# A crystal with the wanted mean nearest-neighbour distance among crystals of space group I4/mmm

I looked for a mean nearest-neighbour distance of 2.7011 Å, within 0.0500 Å, among 13 crystals of space group I4/mmm. Each candidate was calculated in turn, using MACE-MPA-0 in MACE 0.3.16. Here are the candidates with their known mean atomic masses:

```json
[
  {"candidate": "NiAg3", "mean atomic mass (u)": 95.58},
  {"candidate": "La4InTe3", "mean atomic mass (u)": 131.66},
  {"candidate": "NaCuO", "mean atomic mass (u)": 34.18},
  {"candidate": "CdPb3Te4", "mean atomic mass (u)": 155.55},
  {"candidate": "Cr4Fe3RuN2", "mean atomic mass (u)": 50.46},
  {"candidate": "Sr2ZnN2", "mean atomic mass (u)": 53.73},
  {"candidate": "Cr4Al3", "mean atomic mass (u)": 41.28},
  {"candidate": "ScCo2Si2", "mean atomic mass (u)": 43.80},
  {"candidate": "La2Mn2Se2O3", "mean atomic mass (u)": 65.96},
  {"candidate": "Sr2VO4", "mean atomic mass (u)": 41.45},
  {"candidate": "SrMnSn2", "mean atomic mass (u)": 94.99},
  {"candidate": "Mn2FeCo2", "mean atomic mass (u)": 56.72},
  {"candidate": "BaSrZrSnO6", "mean atomic mass (u)": 53.09}
]
```

Earlier results help here. For crystals of space group I4/mmm, those with a higher mean atomic mass mostly show a larger mean nearest-neighbour distance. So the mean atomic mass guides the search. The first run was for La4InTe3. It gave a mean nearest-neighbour distance of 3.2498 Å. That is too high, so I picked a crystal with a lower mean atomic mass: SrMnSn2, at 94.99 u. It gave 3.0023 Å. Drawing a straight line through the last two points gives a mean atomic mass of roughly 50.36 u. Cr4Fe3RuN2, at 50.46 u, is the nearest one left. It gave 2.0279 Å. The result was below the target. So I went to a higher mean atomic mass and chose La2Mn2Se2O3 (65.96 u). That gave 2.3880 Å. The search came up empty after four runs. For a target of 2.7011 Å, the results and the search rule say the mean atomic mass should lie between 65.96 u and 94.99 u. No untried candidate does. SrMnSn2 was the closest, at 3.0023 Å.